What strain along [0001] under uniaxial stress brings the density of Ti4GaBiC2 (P-6m2) to 6.67 g/cm³, within 0.01 g/cm³? This was settled by calculations with RPBE, using GPAW. No runs can be made at settings other than -0.75, 0, +0.75 and +1.5 %.

First, a run at −0.75 % was made, giving 6.74 g/cm³.

So far the value is too high. The next setting, +0.75 %, was picked on the side indicated by the fact that stretching a crystal usually lowers its density, and it gave 6.67 g/cm³. With this result the target of 6.67 g/cm³ is reached within the tolerance, and the search was ended after two runs.